The aim of this part was to find the biaxial strain in the (0001) plane at which the band gap of ZnBe5Cd3Hg3S12 (P31m) reached 0.70 eV, within 0.02 eV. To answer this, calculations were run with PBE in GPAW 26.7.0. The crystal structures used here had been relaxed beforehand with r2SCAN. For this question, the available settings were -4.5, -3, -1.5 and 0 %, and each run used one of these values.

The first setting tried was 0 %, and the result was 0.81 eV. With the first result too high at the outermost setting, only one direction was left to search. I then ran -1.5 %, and it gave 0.70 eV. As this was close enough to 0.70 eV, the search was finished.